### Setting the minimum direct gap of WMo3S8 (Imm2) by means of biaxial strain in the (010) plane

Runs with PBE+D3(BJ) in GPAW 26.7.0 are used to find the biaxial strain in the (010) plane at which WMo3S8 (Imm2) reaches a minimum direct gap of 1.49 eV. A deviation of up to 0.01 eV is accepted. Calculations are available only at -1.5, -1, -0.5 and 0 %.

The starting point is −0.5 %. There the value is 1.46 eV. The target is higher than this. To learn which way to go, a second run is made at −1.5 %. It yields 1.39 eV. A linear estimate gives about −0.07 %. The run is made at 0 %, as close as the settings allow. The result is 1.49 eV. The result matches the target of 1.49 eV within the tolerance. No further run is needed.